**Which of the films that contain fluorine reaches the wanted ionisation energy**

Which of 12 films that contain fluorine has an ionisation energy of 6.0 eV, within 0.2 eV? The candidates were calculated one at a time with PBE in VASP 6.6.1 to answer this. The table below lists the band gap of each candidate, as known from earlier calculations.

| candidate | crystal structure | film | band gap (eV) |
|---|---|---|---|
| KF(001) | rock salt | 16.3 Å | 5.164 |
| Li2HfF6(11-20) | P-31m | 7.5 Å | 4.492 |
| Cd3Br4F2(100) | I4/mmm | 16.2 Å | 1.779 |
| MgF2(100) | rutile | 4.7 Å | 6.364 |
| CsKF2(110) | P4/mmm | 11.7 Å | 4.453 |
| Na4H3F(110) | P4/mmm | 7.2 Å | 3.490 |
| SrCa2Cl2F4(110) | – | 10 Å, Cl at the surface | 5.485 |
| CsRbF2(11-20) | R-3m | 8.4 Å | 4.280 |
| CsNaF2(11-20) | R-3m | 9.5 Å | 4.433 |
| Na3HF2(001) | C2/m | 19.0 Å | 3.871 |
| LiAgF2(100) | Pmn2_1 | 4.7 Å | 1.734 |
| NaBiF4(11-20) | R-3m | 4.1 Å | 4.381 |

The choice of candidates was guided by a trend seen earlier for films that contain fluorine: where the band gap is larger, the ionisation energy is mostly higher as well.

Starting with MgF2(100), the calculation yields 9.4 eV.

Being too high, the result leads to Na4H3F(110), a candidate with a smaller band gap of 3.490 eV. Its calculation gives 4.3 eV.

Drawing a straight line through the last two points gives a band gap of roughly 4.448 eV for the target, and the nearest remaining candidate, CsKF2(110) (4.453 eV), yields 5.2 eV.

A linear estimate based on the last two results suggests a band gap of about 5.309 eV. The nearest remaining candidate is KF(001), at 5.164 eV, with a result of 6.0 eV.

The value is close enough to 6.0 eV to identify this crystal as the one sought, after four runs.